Finding the number of layers that gives GaS (P6_3/mmc) the band gap I want

The aim is to locate the number of layers for which the band gap of GaS (P6_3/mmc) comes to 2.876 eV within 0.040 eV, using r2SCAN in GPAW. These calculations start from structures that had already been relaxed with PBE+D3(BJ). Runs are only possible at 1, 2, 3 and 4 layers, so the answer has to come from one of those settings.

A first calculation at 3 layers comes out at 2.149 eV. That is too low, and since a single run does not show which way to go, a second run was made at 1 layer, giving 2.870 eV. That falls within the tolerance, so no further runs are needed.